The task is to find the strain along [110] under uniaxial stress that brings the minimum direct gap of WO3 (P4/ncc) to 1.210 eV, within 0.020 eV. Each run is a calculation with revTPSS in VASP. Before these calculations, all structures had been relaxed with r2SCAN. Runs are possible only at the settings -3, -1.5, 0, +1.5 and +3 %.

We begin at -3 %. The result is 1.318 eV. The first setting lies at the end of the range. Its value is too high. So the search continues on the one side that is left, with -1.5 %. This gives 1.243 eV. We are closer, but still short of the target. We push on to 0 % and get 1.156 eV. We cannot hit 1.210 eV with any available setting. The two neighbours -1.5 % and 0 % bracket it, but both fall outside the tolerance. The closer one is -1.5 %, which gives 1.243 eV. By linear interpolation, the target corresponds to about -0.9 %.